This memo tracks a search: for Cs2TeI6 (Fm-3m), what pressure brings the density to 5.176 g/cm³ within 0.030 g/cm³? Each run uses r2SCAN in VASP. For this study, runs are limited to 0, 0.5, 1, 1.5 and 2 GPa, with nothing in between.

First up is 0 GPa, giving 4.556 g/cm³. So far the result is too low. We know that pressure raises the density, so that points to 1 GPa as the next setting. It gives 4.901 g/cm³. The straight line through the two most recent runs hits the target around 1.80 GPa. At 2 GPa, the nearest available setting, we get 5.156 g/cm³. That result is within the tolerance, which wraps up the search after three runs.

The table below lists every run from this memo in the order it was carried out.

```
pressure (GPa)  density (g/cm³)
0                         4.556
1                         4.901
2                         5.156
```